Which of 15 crystals of four elements has a Young's modulus of 333.93 GPa, within 10.00 GPa? To find out, I calculated the Young's modulus of the candidates one at a time with PET-MAD-S 1.6 in UPET. The following table gives the volume per atom of the candidates, taken from earlier calculations.

| candidate | volume per atom (Å³) |
|---|---|
| CaHfZnIr (F-43m) | 18.8 |
| Cs2GePbI6 (P4/m) | 45.8 |
| Y2TlCuS4 (Cmcm) | 23.0 |
| Zr2Rh2BiSb (R3m) | 21.3 |
| TlCuSeS (Pmm2) | 23.9 |
| Sn2BrNF4 (Pmmm) | 21.1 |
| Zn2Al3InSe8 (C2) | 24.9 |
| TaWMo2N4 (P3m1) | 12.2 |
| Ru2PS2Br (P2_1) | 16.4 |
| ScZn2Te3F (P-6m2) | 21.4 |
| AlGa3SbAs3 (Pmm2) | 24.2 |
| Ti2NbVN4 (Cmmm) | 9.6 |
| MgCdHgSe3 (P3m1) | 28.3 |
| Hf2NbVN4 (P-1) | 10.8 |
| Ti2GeSnC2 (P3m1) | 16.7 |

In earlier results for crystals of four elements, the volumes per atom and Young's moduli mostly move in opposite directions, a larger volume per atom going with a lower Young's modulus. I used this when choosing among the candidates.

The first candidate was Zr2Rh2BiSb, for which the Young's modulus came out as 141.32 GPa. As the value was too low, I moved to Hf2NbVN4, whose volume per atom of 10.8 Å³ is smaller. It gave 339.70 GPa. That result identifies the crystal I was looking for, and no further candidates were examined.